Calculations with LDA in VASP are carried out at several values of the share of Mg replaced by Cd until the volume per atom of MgZnSe2 (P3m1) lies within 0.040 Å³ of 24.108 Å³. Results can be obtained at 0, 33.3, 66.7 and 100 % and at no other setting.

A first run at 100 % gives 24.422 Å³.
At the extreme setting used first, the value was too high. This leaves only the settings on one side to be tried. The run at 33.3 % gives 23.796 Å³.
Linear estimation from the last two runs suggests 67 %. Taking the nearest available setting, 66.7 %, one obtains 24.093 Å³.
That result lies within the tolerance, and the search is complete.